Which of 12 crystals of space group P3m1 has an elastic constant C33 of 120.77 GPa, within 9.00 GPa? We calculate the elastic constant C33 one candidate at a time with SevenNet-l3i5 in SevenNet. The mean nearest-neighbour distance of each candidate is known from earlier calculations, as listed below.

```
candidate    mean nearest-neighbour distance (Å)
Al7Co4Ag3                                  2.532
AlGa3In2N6                                 1.981
In2SbP                                     2.668
Mn4SeS3                                    2.455
LiBS2                                      1.991
Zn3CdSe2S2                                 2.444
ScGaN2                                     1.999
ScBN2                                      1.686
Cu2AgSn2                                   2.690
Ti3Nb3Al2C4                                2.270
AlGaIn2N4                                  1.996
ScAlN2                                     1.947
```

For crystals of space group P3m1, earlier results link a larger mean nearest-neighbour distance mostly to a lower elastic constant C33. This guides the selection.

The calculation begins with Ti3Nb3Al2C4 and yields 274.76 GPa. The result exceeds the target. Next is Cu2AgSn2, with a larger mean nearest-neighbour distance of 2.690 Å, which yields 119.39 GPa. This is the crystal sought, found after two runs.